The goal is a minimum direct gap of 1.05 eV, within 0.10 eV, among 15 crystals of three elements. We calculate candidates one by one with PBEsol+D3(BJ) in GPAW. We relax the crystal structures with PBE before these calculations. For each candidate we already know the mean atomic mass, as listed below.

```
candidate                   mean atomic mass (u)
Si2SnO6 (C222)                              30.1
Al7GaN8 (Pm)                                23.2
CsPbBr3 (cubic perovskite)                 116.0
BSbO3 (P2_1/m)                              36.1
GaAl3As4 (Pm)                               56.3
Ga4B3P7 (Cm)                                37.7
Ga2AsP (Cm)                                 61.3
SrMgCl4 (Cmc2_1)                            42.3
GaInN2 (I-42d)                              53.1
GaInN2 (Pmc2_1)                             53.1
ZnCdTe2 (R3m)                              108.2
GaInP2 (R3m)                                61.6
BaSb2O6 (P-31m)                             53.0
CeAg2As2 (P-3m1)                           101.1
Rb2SnO2 (P2_12_12_1)                        64.3
```

Among crystals of three elements, a higher mean atomic mass mostly goes with a smaller minimum direct gap, according to earlier results. This guides which candidate we try.

1. Our first calculation, for Ga2AsP, yields 0.80 eV.
2. We need a higher result, so we take GaAl3As4, with a lower mean atomic mass of 56.3 u. The calculation gives 1.00 eV.

This crystal matches the target of 1.05 eV, and the search ends.